Among 12 crystals that contain gallium, we look for one with a minimum direct gap of 1.413 eV, within 0.100 eV. Each candidate is calculated in turn, using TPSS in VASP. Before these calculations, the structures were relaxed using PBE, which is not the method used for the values here.

We already have the mean atomic mass for all candidates. These values are listed here.

| candidate | mean atomic mass (u) |
|---|---|
| Al3Ga2SbAs4 (R3m) | 64 |
| Ga4GeO8 (C2/m) | 37 |
| AlGa2InO6 (Cm) | 38 |
| AlGa5As6 (Cm) | 69 |
| ScGa2B3N6 (P3m1) | 25 |
| GaAlN2 (P3m1) | 31 |
| ScGaO3 (R-3) | 33 |
| Ga8AsP7 (F-43m) | 53 |
| YGa2B3N6 (P3m1) | 29 |
| Ga2O3 (R-3c) | 37 |
| GaInO3 (R-3) | 47 |
| Al2GaInO6 (R3) | 33 |

In earlier results for crystals that contain gallium, candidates with a higher mean atomic mass have mostly had a smaller minimum direct gap, which points the search in a useful direction.

1. Our first choice is Al3Ga2SbAs4. Its minimum direct gap is 0.223 eV.
2. Since this falls short, we choose a candidate with a lower mean atomic mass, namely Ga8AsP7 (53 u). Its result is 1.473 eV.

This is the crystal we were looking for, and the search ends here.